The question here is which share of P replaced by N brings the Debye temperature of TaNbP2 (C2) to 499.88 K within 9.00 K. It is answered with PET-OMat-S calculations in UPET. The choice is limited to 33.3, 66.7, 83.3 and 100 %, because runs were possible only at these settings.

A first run at 83.3 % results in 573.14 K. Because the value is too high and one run gives no direction, a second calculation is done at 33.3 %. The result is 466.02 K. The runs at 33.3 % and 83.3 % enclose the target, so we continue at 66.7 % in between. This gives 498.77 K. This is within the tolerance, so the search ended after three runs.